Looking through films with (111) faces for a given work function

So here's the problem: of 13 films with (111) faces, which one has a work function of 3.96 eV, to within 0.07 eV? We'll compute the work function one candidate at a time, with revPBE in SIESTA 5.4.2.

Earlier calculations give us the mean nearest-neighbour distance for each candidate. They are collected here:

| candidate | crystal structure | film | mean nearest-neighbour distance (Å) |
|---|---|---|---|
| AuPd2(111) | – | 7 Å, Pd at the surface | 2.8813 |
| LaPb3(111) | Cu3Au type | 8.6 Å | 3.4769 |
| Mg9CdAg2(111) | – | 8 Å, Ag at the surface | 3.0582 |
| HfTaIr6(111) | – | 9 Å, Ta at the surface | 2.6900 |
| HfVIr6(111) | – | 9 Å, V at the surface | 2.6338 |
| Mg9CdHg2(111) | – | 8 Å, Hg at the surface | 3.0594 |
| Al2Pt(111) | antifluorite | 3.4 Å | 2.5233 |
| Mg9CdBi2(111) | – | 8 Å, Bi at the surface | 3.0650 |
| Mg3Cd(111) | – | 8 Å, Cd at the surface | 3.0605 |
| Au(111) | – | 7 Å, Au at the surface | 2.9022 |
| ZrHfIr6(111) | – | 9 Å, Zr at the surface | 2.7412 |
| HfIr3(111) | – | 9 Å, Hf at the surface | 2.7445 |
| Fe2Au(111) | – | 7 Å, Fe at the surface | 2.7851 |

The choice is guided by earlier results for films with (111) faces, in which a larger mean nearest-neighbour distance mostly came with a smaller work function.

We start with ZrHfIr6(111), and its work function comes out at 4.19 eV. The result is above the target, so we pick a crystal with a larger mean nearest-neighbour distance, namely Fe2Au(111) at 2.7851 Å, and get 4.01 eV. This is close enough to the target of 3.96 eV, so the search can stop with this crystal.